Reaching a target volume per atom in Ag2O (Pn-3m) by varying the uniaxial strain along z

We want the uniaxial strain along z at which Ag2O (Pn-3m) has a volume per atom of 19.14 Å³. A deviation of up to 0.03 Å³ is acceptable. The calculations use PBE in the unnamed code. Runs are available only at 0, +0.6, +1.2, +1.8, +2.4 and +3 %.

The first run, at 0 %, gives 18.58 Å³. At this point the value is too low. A known fact helps here: stretching a crystal usually gives it more volume. It points the search toward +0.6 %. The value for +0.6 % is 18.69 Å³. Draw a straight line through the last two results. It meets the target near +3.05 %. We run the nearest setting, +3 %, and get 19.13 Å³. The target was 19.14 Å³. This result lies within the tolerance, so we stop after three runs.